### Tuning the density of K2NaAlF6 (Fm-3m) by biaxial strain in the (110) plane

At which biaxial strain in the (110) plane does the density of K2NaAlF6 (Fm-3m) reach 2.86 g/cm³, within 0.01 g/cm³? This was determined by PET-OMat-S calculations in UPET 0.3.1. Results can be obtained at 0, +1, +2 and +3 %, but not at intermediate or further settings.

A first calculation at +3 % gives a value of 2.75 g/cm³. So far the value is too low. It is known that stretching a crystal usually lowers its density. The search therefore continues with +1 %, and the result is 2.82 g/cm³. A linear estimate from the last two results places the target near −0.1 %, so the next run is made at 0 %, yielding 2.86 g/cm³. The result is within the tolerance, so no further runs are needed. The search required three runs in total.

For reference, the runs are summarised below in the order of their execution.

| strain (%) | density (g/cm³) |
|---|---|
| 3 | 2.75 |
| 1 | 2.82 |
| 0 | 2.86 |